Using HSE06@PBE in GPAW, we calculate the band gap of 14 crystals of four elements one at a time until one lies within 0.20 eV of 6.34 eV. The geometries used here come from earlier relaxations with r2SCAN. Each candidate's mean atomic mass is already available. The table lists it.

\begin{tabular}{lrr}
\hline
candidate & structure & mean atomic mass (u) \\
\hline
BeCd5Se3S3 & P3m1 & 75 \\
LaAl2BiO6 & P-3m1 & 50 \\
KAs4ClO6 & P6/mmm & 39 \\
KYHf2O6 & Amm2 & 58 \\
BaSrCl2F2 & Imma & 56 \\
CaGeH2O4 & I-42d & 22 \\
MgCd7Se2S6 & P3m1 & 73 \\
Mg2CdSe2S & Cmc2\_1 & 59 \\
Sr2MgSi2O7 & P-42\_1m & 31 \\
Si2Sn2SO7 & Cm & 36 \\
CsRbAs2O4 & Pmc2\_1 & 54 \\
LuYCl2F4 & I4/mmm & 51 \\
CaCdSn2O6 & R3 & 49 \\
Cd6TeSe2S3 & Cm & 88 \\
\hline
\end{tabular}

For crystals of four elements, earlier results link a higher mean atomic mass to a smaller band gap in most cases. The choice of candidates follows this rule.

Starting with KAs4ClO6, we get 4.67 eV.

We need a higher value and therefore a lower mean atomic mass. The next candidate, CaGeH2O4 (22 u), yields 6.20 eV.

This crystal is the one that was looked for, and the search ends.